### Finding the biaxial strain in the (001) plane that gives BiSCl (Pnma) its wanted density

Calculations with PBE+D3(BJ) in VASP 6.6.1 tell us at which biaxial strain in the (001) plane the density of BiSCl (Pnma) equals 6.01 g/cm³ within 0.01 g/cm³. The available runs use -1.5, 0, +1.5 and +3 %, and nothing lies in between.

The first run, at 0 %, gives 6.05 g/cm³. The current result is too high. Since stretching a crystal usually lowers its density, the next run moves to +3 %, which gives 5.95 g/cm³. A linear estimate gives about +1.2 %. Since +1.5 % is the nearest available setting, we run it and get 6.01 g/cm³. The run at +1.5 % gives 6.01 g/cm³, which meets the target of 6.01 g/cm³. The search takes three runs.